The question is at which biaxial strain in the (0001) plane the mean nearest-neighbour distance of ZrSiC2 (P3m1) reaches 1.959 Å, within 0.001 Å. I approached it with r2SCAN calculations in VASP. Runs are possible at -1.5, -0.75, 0, +0.75 and +1.5 % and at no other settings.

At 0 %, the calculation gives 1.965 Å. At this point the result is too high. It is known that stretching a crystal usually moves its atoms apart, so the search moves to −1.5 %. This gives 1.960 Å. The result is within the tolerance, which ends the search after two runs.